Here the search runs over crystals, not settings: 14 crystals that contain nitrogen, each calculated in turn with PBE in VASP 6.6.1, until one has a density of 15.02 g/cm³ within 0.20 g/cm³. This table lists the known mean atomic mass of each candidate.

| candidate | structure | mean atomic mass (u) |
|---|---|---|
| Fe2CoRhN | P4/mmm | 58 |
| Ga2InN3 | Cmc2_1 | 49 |
| HfTi5N6 | P-6m2 | 42 |
| Li2AlCuN2 | Pmn2_1 | 22 |
| AlGa4PN4 | Imm2 | 39 |
| TiMoN2 | Imm2 | 43 |
| MgGeBiN | P3m1 | 80 |
| HfVN2 | P-6m2 | 64 |
| HfTa2W4N7 | C2/m | 98 |
| Sc2AlInN4 | P-4m2 | 36 |
| Sc3In2N5 | Immm | 43 |
| Ti2PN | P4/mmm | 35 |
| SrTaNO2 | I4/mcm | 63 |
| TaNb4C4N | Amm2 | 61 |

We can use a trend from earlier results: in crystals that contain nitrogen, a higher mean atomic mass usually comes with a higher density.

1. Starting with MgGeBiN, we get a density of 5.92 g/cm³.
2. This lies below the target. A crystal with a higher mean atomic mass comes next, namely HfTa2W4N7 (98 u), and the result is 14.90 g/cm³.

That matches 15.02 g/cm³ closely enough, and we have found our crystal.